# Effective electron mass across crystals that contain hafnium: a search for a target value

Among 10 crystals that contain hafnium, we look for an effective electron mass of 0.12 mₑ within 0.02 mₑ, computing each candidate with PBE in FLEUR. We first relax all structures with r2SCAN and then run the calculations on them.

Earlier calculations give the minimum direct gap for every candidate, as the following table shows.

```
candidate         structure  minimum direct gap (eV)
CaHfO3     cubic perovskite                      3.9
HfSnC2                P-4m2                      1.0
Mg2ZrHfO6             Fm-3m                      0.8
HfSiC2                 P3m1                      1.4
HfSnSO2              P4/mmm                      0.7
HfPbO3     cubic perovskite                      2.5
NaLaHf2O6             Fm-3m                      2.7
HfAl2PbO6            P4/mmm                      3.1
HfO2               fluorite                      3.8
Ba2HfTiO6             Fm-3m                      2.5
```

The choice follows a trend seen in earlier results for crystals that contain hafnium. Those with a larger minimum direct gap mostly also have a larger effective electron mass.

We begin with NaLaHf2O6 and find 3.42 mₑ.

The result lies above the target. We move to a smaller minimum direct gap and choose HfSnSO2 (0.7 eV), which yields 0.13 mₑ.

This crystal is the one the search looks for, and the search ends after two runs.